You want to know what biaxial strain in the (11-20) plane brings the minimum optical phonon frequency of MgZnO2 (P3m1) to 127.6 cm⁻¹, give or take 0.5 cm⁻¹. I find out with PBEsol in VASP 6.6.1. I can run the calculations at 0, +1, +2 and +3 % and at no other settings.

My first run is at 0 %. It gives 131.1 cm⁻¹. The first run was made at an extreme of the available settings, and the value obtained was too high. Only the settings on one side therefore remain, and +1 % is taken next. It gives 129.3 cm⁻¹. A straight line through the last two runs reaches the target at about +1.9 %. The nearest setting available is +2 %, and it gives 127.5 cm⁻¹. That is within the tolerance, and the search stops here.